### Finding the thickness of a film with (110) faces that gives NiCu (P4/mmm) the wanted density of states near the Fermi level

We look for the thickness of a film with (110) faces at which NiCu (P4/mmm) has a density of states near the Fermi level of 1.661 states/eV per atom, within 0.005 states/eV per atom, and run LDA calculations in VASP to find it. A relaxation with PBEsol provides the crystal structures for these calculations. The workflow accepts only 3.5, 7, 10.5 and 14 Å as settings, so the answer has to come from this list.

We start at 14 Å and get 1.599 states/eV per atom. Our first run sits at an extreme setting, and its value comes out too low. Only settings on one side remain, so we try 7 Å next, which gives 1.672 states/eV per atom. The target lies between the results at 7 Å and 14 Å, so we try 10.5 Å, which lies between them. It gives 1.660 states/eV per atom. This lies within the tolerance, so the search stops here after three runs.